## The hunt through crystals that contain indium for a given minimum direct gap

One by one, 9 crystals that contain indium can be calculated with HSE06+D3(BJ) in VASP 6.6.1. The question is which of them has a minimum direct gap of 0.97 eV, within 0.05 eV. The structures themselves come from an earlier relaxation with PBE. The mean atomic masses of all candidates are known from the start:

```
candidate,structure,mean atomic mass (u)
AlInSbAs,Pmm2,84.6
GaIn2As2P,I-4m2,80.0
ZnIn4SiN6,Cm,53.1
AlInO3,P6_3/mmc,38.0
AlIn3P4,Amm2,61.9
In3As2P,P3m1,87.5
Cs2InCuBr6,Fm-3m,92.4
Cs2InAgBr6,Fm-3m,96.8
AlIn2As2P,I-4m2,72.9
```

The search is guided by earlier results for crystals that contain indium, in which a higher mean atomic mass usually came with a smaller minimum direct gap.

1. The search starts with Cs2InCuBr6, whose minimum direct gap turns out to be 0.39 eV.
2. The value is below the target, so the next choice is AlInSbAs, with a lower mean atomic mass of 84.6 u, and it gives 0.66 eV.
3. If the last two results are joined by a straight line, the target falls at a mean atomic mass of roughly 75.6 u. Of the remaining crystals, AlIn2As2P (72.9 u) is nearest, and it yields 1.25 eV.
4. A straight line through the last two results puts the target at a mean atomic mass of about 78.5 u. Of the crystals left, GaIn2As2P comes nearest, at 80.0 u, and gives 0.66 eV.

After four runs, the search stops here. The pattern in the data, together with the rule behind the search, places the wanted mean atomic mass somewhere between 72.9 u and 80.0 u. None of the remaining candidates lies in that interval, and the best result so far is 1.25 eV, for AlIn2As2P.